### Which of the crystals of space group I-42m has the wanted minimum direct gap

The task is to find, among 10 crystals of space group I-42m, one whose minimum direct gap is 1.225 eV within 0.100 eV. The minimum direct gap comes from r2SCAN calculations in the unnamed code, run for one candidate at a time.

The table lists the mean nearest-neighbour distance for each candidate, as obtained in earlier calculations.

| candidate | mean nearest-neighbour distance (Å) |
|---|---|
| Li2HgSiTe4 | 2.62 |
| Zr3HfS8 | 2.51 |
| Zn2AlAuTe4 | 2.65 |
| Zr3HfO8 | 2.07 |
| Be2GaCuS4 | 2.17 |
| ZnGa2GeN4 | 1.91 |
| Zr3HfSe8 | 2.63 |
| Al4SbAsP2 | 2.44 |
| BaCaZr2O6 | 2.20 |
| LiMg2InS4 | 2.45 |

Among crystals of space group I-42m, a larger mean nearest-neighbour distance has mostly gone with a smaller minimum direct gap in earlier results, so the next candidate is chosen accordingly.

I started with Zr3HfO8 and got a minimum direct gap of 4.778 eV. That is too high, so the next pick has a larger mean nearest-neighbour distance: Zn2AlAuTe4, with 2.65 Å. It gives 1.239 eV. That matches the target within the tolerance, so the search stops with this crystal.